Finding the biaxial strain in the (001) plane that gives AgGaS2 (I-42d) a chosen mean nearest-neighbour distance

I tried to determine the biaxial strain in the (001) plane at which AgGaS2 (I-42d) reaches a mean nearest-neighbour distance of 2.383 Å, allowing a deviation of 0.001 Å. All runs were done with PET-OMat-S in UPET. Only 0, +1, +2 and +3 % could be used as settings in my runs.

The first calculation was at 0 %, and the result was 2.378 Å. Because stretching a crystal usually moves its atoms apart, and my value was too low, I tried +2 % next and obtained 2.388 Å. The straight line through the two most recent points meets the target at about +1.0 %, so I chose +1 % as the nearest possible setting. This gave 2.383 Å. That is close enough to the target of 2.383 Å, and the search ended after three runs.